The question is which pressure brings the Poisson's ratio of ZnS (wurtzite) to 0.3512, within 0.0030. It is answered with PBEsol in VASP 6.6.1. The data set covers 0, 2.5, 5 and 7.5 GPa and no other settings.

First run: at 0 GPa, 0.3120. At the end setting of the first run, the value was too low. So the search can only move one way. 5 GPa comes next, with a result of 0.3525. The result is within the tolerance, so no further run is needed.